The task is to find, among 10 crystals that contain manganese, a crystal with a bulk modulus of 182.64 GPa, within 4.00 GPa. We calculate the bulk modulus for one candidate after another, with PET-OMat-S in UPET. For reference, we list the volume per atom of each candidate. These values come from earlier calculations.

```
candidate  structure  volume per atom (Å³)
MnCoPt2         P3m1                 14.19
MnCrCoRh      P4/nmm                 12.87
MnAl2Ni3      P4/mmm                 12.09
MnFeNi5Ir       Pmm2                 11.67
VMnO4           Cmmm                 10.04
MnFeCoNi5     P4/mmm                 11.09
MnAl2       fluorite                 17.23
MnFe2Co         P2/m                 11.32
MnCoRu2O6         R3                 10.84
MnFeSb         P-62m                 15.78
```

To choose among the candidates, we use a trend seen in earlier results for crystals that contain manganese: those with a larger volume per atom mostly show a lower bulk modulus.

1. We begin with MnFeCoNi5, which gives 141.48 GPa.
2. The result is below the target. We therefore choose a candidate with a smaller volume per atom, namely VMnO4 at 10.04 Å³, and obtain 203.20 GPa.
3. A linear estimate gives a volume per atom of about 10.39 Å³. Among the remaining candidates, MnCoRu2O6 comes closest at 10.84 Å³. It gives 183.76 GPa.

This crystal is the one we were looking for, so the search ends here.